Biaxial strain in the (001) plane and the density of MgZn2Te3 (Imm2)

The target was a density of 4.903 g/cm³, within 0.005 g/cm³, for MgZn2Te3 (Imm2), to be reached by choosing the biaxial strain in the (001) plane. The calculations were done with PET-OMAD-S in UPET 0.3.1. No runs were possible at settings other than 0, +1, +2 and +3 %.

The starting point was 0 %, where the value came out as 5.011 g/cm³. At this point the result was too high. It is known that stretching a crystal usually lowers its density, so the search moved to +1 %. This gave 4.971 g/cm³. A straight line through the last two runs reached the target at about +2.7 %. The nearest available setting was +3 %, which gave 4.902 g/cm³. That value was close enough to 4.903 g/cm³, and the search stopped there, having taken three runs.